This search looks for an effective electron mass of 0.64 mₑ, within 0.04 mₑ, among 10 crystals of three elements. Each candidate is calculated in turn, using PBEsol in VASP.

Earlier calculations provide the minimum direct gap for all candidates, as listed here.

| candidate | minimum direct gap (eV) |
|---|---|
| LaScO3 (R-3c) | 4.024 |
| Ga4GeO8 (C2/m) | 2.272 |
| K4ZnP2 (R-3m) | 1.067 |
| YAlO3 (P3m1) | 3.051 |
| Li7SbO6 (R3) | 3.824 |
| Mg3ZnSe4 (P-6m2) | 0.711 |
| CaWO4 (I4_1/amd) | 4.324 |
| B2CS (R3m) | 2.782 |
| Zn4HgTe5 (R3m) | 0.417 |
| K4CdP2 (R-3m) | 0.964 |

The choice follows a trend seen in earlier results for crystals of three elements. When the minimum direct gap is larger, the effective electron mass is mostly larger too. The search begins with K4ZnP2, which gives 0.27 mₑ. The result is below the target. Next is Ga4GeO8, whose minimum direct gap is larger, at 2.272 eV. It gives 0.26 mₑ. Ga4GeO8 goes the wrong way. The minimum direct gap alone does not decide the result. We continue. A larger minimum direct gap should raise the result. Candidate Li7SbO6 (3.824 eV) gives 0.66 mₑ. The search is complete. This is the crystal it was looking for.